The target is a maximum atomic spin moment of 1.192 μB, within 0.020 μB. The candidates are 9 crystals of space group P-3m1 that contain selenium. Each is calculated in turn with PBE+D3(BJ) in GPAW 26.7.0. Each candidate's density of states near the Fermi level was calculated before. The values are listed here.

| candidate | DOS within 0.2 eV of the Fermi level (states/eV per atom) |
|---|---|
| VPt2Se6 | 0.41 |
| HfVSe4 | 0.36 |
| HfVSe2S2 | 0.38 |
| V2Se2S | 0.66 |
| VSnSe4 | 0.44 |
| VPtSe4 | 0.44 |
| VSn2Se6 | 0.36 |
| VPt2Te2Se4 | 0.50 |
| ZrVSe2S2 | 0.42 |

Among crystals of space group P-3m1 that contain selenium, a higher density of states near the Fermi level mostly goes with a larger maximum atomic spin moment. Earlier results show this. We use it to pick the next candidate.

VPt2Se6 is calculated first. Its maximum atomic spin moment is 1.445 μB. Too high. The next candidate needs a lower density of states near the Fermi level. We take HfVSe4, at 0.36 states/eV per atom. The result is 1.184 μB. This matches the target of 1.192 μB. The crystal sought is found after two runs.